The question here is which of 13 crystals of three elements has a longitudinal speed of sound of 2.98 km/s, within 0.20 km/s. The longitudinal speed of sound is calculated for one candidate at a time with PET-OMAD-S in UPET. The table below lists the volume per atom of each candidate, taken from earlier calculations.

```
candidate,volume per atom (Å³)
La2CdPb (Amm2),31.71
Pd2SiGe (P2_1/c),15.15
ZrTa3C4 (Pm-3m),11.29
Cd2HgTe3 (P3m1),34.39
Al2PN (R-3m),11.83
NbRhSi (half-Heusler),16.62
Cd2TeSe (P-4m2),31.10
Si4Ge3C (P-43m),17.91
GaPt6Bi (P4/mmm),15.97
AlInP2 (P-4m2),22.76
Y3Mg2Zn (P-3m1),24.82
Sc7GaN8 (P-6m2),12.89
In2TeS (R-3m),25.39
```

As earlier results for crystals of three elements show, those with a larger volume per atom tend to have a lower longitudinal speed of sound, which serves as a guide in choosing candidates.

1. A first calculation for Y3Mg2Zn yields 4.27 km/s.
2. Since the value is too high, a crystal with a larger volume per atom is chosen next. This is Cd2TeSe, with 31.10 Å³, and it gives 3.31 km/s.
3. A straight line through the last two results puts the target at a volume per atom of about 33.26 Å³. Of the candidates left, Cd2HgTe3 comes nearest at 34.39 Å³, and it gives 2.93 km/s.

With this result inside the tolerance, the search among crystals ends after three runs.